Which pressure brings the static permittivity of K3NaS2O8 (P-3m1) to 6.11, give or take 0.08? Runs with PBEsol in VASP 6.6.1 settle it. The available runs cover 2.5, 5, 7.5 and 10 GPa and nothing in between.

Starting from 10 GPa, the calculation gives 5.44.

With the first run at an extreme setting already falling short, the search can move in one direction only. It continues with 7.5 GPa and obtains 5.65.

The last two results, joined by a straight line, suggest about 2.0 GPa. At 2.5 GPa, the nearest setting on offer, the value is 7.06.

A straight line through the last two runs reaches the target at about 5.9 GPa. The nearest available setting is 5 GPa, which gives 6.11.

With the target reached within the tolerance, no further runs are needed. In total the search took four runs.